Calculations with LDA in CP2K 2026.2 are used to find the share of S replaced by Te at which Ga2In2Se3S (P3m1) has a band gap of 0.324 eV, within 0.020 eV. The crystal structures were relaxed beforehand with a different method, PBE+D3(BJ). Only the settings 0, 33.3, 66.7 and 100 % are supported for runs.

A first calculation at 100 % gives 0.000 eV.

With the first run at an end of the range and its value too low, only one direction is left to explore. The workflow continues with 33.3 %: 0.322 eV. This value is close enough to the target, and the search stops here.